**Target mean nearest-neighbour distance of MgO (rock salt): scan in strain along [110] under uniaxial stress**

Target: mean nearest-neighbour distance of MgO (rock salt) equal to 2.098 Å (tolerance 0.001 Å). Varied: strain along [110] under uniaxial stress. Method: MACE-MPA-0+D3(BJ), MACE. The data set contains runs at -2.25, -1.5, -0.75 and 0 % and at no other settings.

Run 1: -1.5 %, result 2.091 Å.

Value so far: too low. Physically, stretching a crystal usually moves its atoms apart. The search therefore moves to 0 %, with the result 2.105 Å.

The last two runs, joined by a straight line, give an estimate of -0.75 %. At -0.75 %, the nearest setting available, the result is 2.098 Å.

This is within the tolerance, and the search ends.